Determination of the biaxial strain in the (001) plane that yields a target mean nearest-neighbour distance in HfTiB2 (Pmc2_1)

The question addressed here is at which biaxial strain in the (001) plane the mean nearest-neighbour distance of HfTiB2 (Pmc2_1) reaches 2.0866 Å, within 0.0020 Å. It is answered by PBEsol calculations in VASP. Within the present scheme, calculations are possible exclusively at -4.5, -3, -1.5 and 0 %.

The first run, at 0 %, gives 2.1163 Å.

The current value is too high. It is known that stretching a crystal usually moves its atoms apart. The search therefore moves to -3 %, which yields 2.0861 Å. The result is within the tolerance, so the search is complete after two runs.